# Setting the band gap of SnSe (Cmcm) by biaxial strain in the (010) plane

Which biaxial strain in the (010) plane gives SnSe (Cmcm) a band gap of 0.372 eV? A deviation of up to 0.020 eV is accepted. The band gap is calculated with rev-vdW-DF2 in VASP 6.6.1. Runs are possible only at -2, 0, +1 and +2 %.

At -2 %, the result is 0.000 eV. The result is too low, and the first run sat at the edge of the range. So only one direction is left. Running +1 % gives 0.361 eV. With 0.361 eV, the run at +1 % meets the target of 0.372 eV. In total, two runs were needed.